This section follows a search among 11 crystals of space group P-42_1m that contain oxygen for a shear modulus of 77 GPa, within 2 GPa, in which the candidates are calculated one at a time with MACE-MPA-0 in MACE.

Earlier calculations provide the mean nearest-neighbour distance for every candidate, as collected below.

| candidate | mean nearest-neighbour distance (Å) |
|---|---|
| TiSiO4 | 1.817 |
| MgAs2O6 | 1.813 |
| SnSiO4 | 1.841 |
| RuPbO4 | 2.013 |
| Lu2Si3N4O3 | 1.785 |
| ZrSiO4 | 1.851 |
| HfGeO4 | 1.945 |
| TiTaO4 | 1.991 |
| TiVO4 | 1.951 |
| TiNbO4 | 2.012 |
| TaNbO4 | 2.008 |

Earlier results for crystals of space group P-42_1m that contain oxygen show that those with a larger mean nearest-neighbour distance mostly have a lower shear modulus. This guides the choice among the candidates.

The search starts with RuPbO4, and the result is 30 GPa.

Being too low, this points towards a smaller mean nearest-neighbour distance. The candidate SnSiO4, with a mean nearest-neighbour distance of 1.841 Å, gives 127 GPa.

Joining the last two results by a straight line suggests a mean nearest-neighbour distance of about 1.930 Å for the target. Among the crystals not yet calculated, HfGeO4, with 1.945 Å, lies nearest, and its result is 100 GPa.

Being too high, this points towards a larger mean nearest-neighbour distance. The candidate TaNbO4, with a mean nearest-neighbour distance of 2.008 Å, gives 74 GPa.

A linear estimate through the last two points gives a mean nearest-neighbour distance of about 2.001 Å for the target. The remaining candidate closest to this is TiTaO4, with 1.991 Å, and the calculation gives 77 GPa.

This is the crystal that was sought, and the search ends here.